## Biaxial strain in the (0001) plane as a control on the volume per atom of WC (WC type)

The task was to find the biaxial strain in the (0001) plane that brought the volume per atom of WC (WC type) to 10.392 Å³, within 0.020 Å³. Calculations were done with PBE in VASP. The available runs covered -1, -0.5, 0, +0.5 and +1 % and no other settings.

We started at 0 %, which gave 10.552 Å³.

The value was too high. Since stretching a crystal usually gives it more volume, the next run used −1 %, which gave 10.381 Å³. This met the target of 10.392 Å³ within the tolerance after two runs in total.